**Adjusting the share of S replaced by Se to bring NbS (WC type) to a target lattice parameter c**

The task is to find the share of S replaced by Se for which the lattice parameter c of NbS (WC type) equals 3.3120 Å, allowing 0.0010 Å. Runs are done with PBEsol in the unnamed plane-wave code. Only 0, 3.7, 5.56 and 12.5 % can be run, and nothing else is available.

Began at 5.56 % and got 3.2963 Å. Too low so far, and one run does not show which way to move. Second run at 0 %: 3.2871 Å. From a linear estimate the target lies at about 15.0 %. The run at 12.5 %, as near as is available, gives 3.3114 Å. That meets the target of 3.3120 Å within tolerance. No further runs needed.